We have 13 crystals of space group Imm2 that contain arsenic and want one whose effective hole mass is 0.085 mₑ, give or take 0.010 mₑ. The effective hole mass is calculated with PBE in Quantum ESPRESSO, one candidate at a time.

From previous calculations we know the band gap for every candidate. Here they are:

| candidate | band gap (eV) |
|---|---|
| Al6GaAs6P | 1.4 |
| Al6InAs6P | 1.3 |
| Al5As2P3 | 1.5 |
| Al3Sb2As | 1.0 |
| Al3Ga2As3P2 | 1.4 |
| Al3As2P | 1.5 |
| AlGa2AsP2 | 1.5 |
| Al3Ga2As2P3 | 1.5 |
| Al2Ga3AsP4 | 1.4 |
| Al3In2Sb4As | 0.3 |
| Ga2InAsP2 | 0.5 |
| Ga7AsP6 | 1.3 |
| Al4GaAs2P3 | 1.4 |

Previous calculations on crystals of space group Imm2 that contain arsenic show a pattern: where the band gap is larger, the effective hole mass is mostly larger as well. This steers our choice.

Our first calculation, for Al3As2P, gives 0.265 mₑ. Too high. Going to a smaller band gap, we tried Ga2InAsP2 (0.5 eV) and got 0.105 mₑ. A linear estimate from the last two results points to a band gap near 0.4 eV. The nearest remaining candidate is Al3In2Sb4As (0.3 eV), which gives 0.069 mₑ. The search ends here without a match. Going by the results so far and the rule that guided the search, the crystal we want should have a band gap between 0.3 eV and 0.5 eV, but none of the untried candidates falls in that range. The closest result came from Al3In2Sb4As, at 0.069 mₑ.